Locating a wanted mean nearest-neighbour distance among crystals of space group Amm2

For 12 crystals of space group Amm2 I look for a mean nearest-neighbour distance of 2.66 Å, allowing 0.05 Å. The mean nearest-neighbour distance is calculated in UPET with PET-OMAD-S, one candidate after another.

For every candidate I already have the mean atomic mass, as the following table shows.

| candidate | mean atomic mass (u) |
|---|---|
| Li8SiGeO8 | 15.79 |
| TaWMo | 153.58 |
| Sc2Zn2CdPt | 88.03 |
| MoSiO5 | 29.15 |
| ZrTeO5 | 42.69 |
| TaPb2AsO6 | 76.63 |
| Ca2SnSb | 80.16 |
| Ga4Sb3N | 82.27 |
| Mg2ZnCdO4 | 36.30 |
| NaAuCl2 | 72.72 |
| Pb5TeSe2S2 | 138.57 |
| Ti3W3Si4 | 80.75 |

I choose candidates with the help of earlier results for crystals of space group Amm2: in these, the mean atomic mass and the mean nearest-neighbour distance mostly rise together, so a higher mean atomic mass points to a larger mean nearest-neighbour distance. Beginning with TaPb2AsO6, I get 1.97 Å. That is too low, so I turn to a crystal with a higher mean atomic mass: Pb5TeSe2S2, whose mean atomic mass is 138.57 u. It gives 2.95 Å. Too high. I therefore pick Ga4Sb3N, whose mean atomic mass is lower at 82.27 u, and obtain 2.30 Å. Since the result lies below the target, I choose a candidate with a higher mean atomic mass. It is Sc2Zn2CdPt (88.03 u), and the result is 2.69 Å. So this is the crystal the search was meant to find.